### Finding the biaxial strain in the (001) plane that gives MgH2 (Pbcn) a chosen effective electron mass

At which biaxial strain in the (001) plane does the effective electron mass of MgH2 (Pbcn) reach 0.432 mₑ, within 0.005 mₑ? We answer this with PBE calculations in VASP. We can run the calculation only at -2, -1, 0 and +2 %.

The first run, at 0 %, gives 0.522 mₑ. We are above the target but cannot yet tell which way to move, so we calculate at −1 % as well. This gives 0.525 mₑ.

The last run lies further from the target than the one before, so we cross to +2 %. It returns 0.430 mₑ. The value falls within the tolerance, which concludes the search. An interpolation between the runs puts the exact value of 0.432 mₑ near +1.96 %.